## Adjusting the biaxial strain in the (110) plane to obtain a chosen minimum direct gap for Si5Ge3 (P-43m)

The aim is to find the biaxial strain in the (110) plane at which the minimum direct gap of Si5Ge3 (P-43m) reaches 1.574 eV, within 0.030 eV. Calculations with B3LYP in VASP are used to answer this. Structural relaxation was carried out in advance with PBEsol, and the values were calculated for those structures. Only the settings -3, -2, -1 and 0 % were available for the runs.

A first calculation at 0 % returns 1.711 eV. The opening run sat at one end of the available settings, and the value it produced was too high. The remaining candidates all lie on one side, so -2 % comes next. Its result is 1.376 eV. A linear estimate from the last two results places the target near -0.8 %, so the next run is at -1 %, the closest available setting. It yields 1.581 eV. The result lies within the tolerance, and the search is complete after three runs.

The following table gathers every run from the preceding description, in chronological order.

| strain (%) | minimum direct gap (eV) |
|---|---|
| 0 | 1.711 |
| -2 | 1.376 |
| -1 | 1.581 |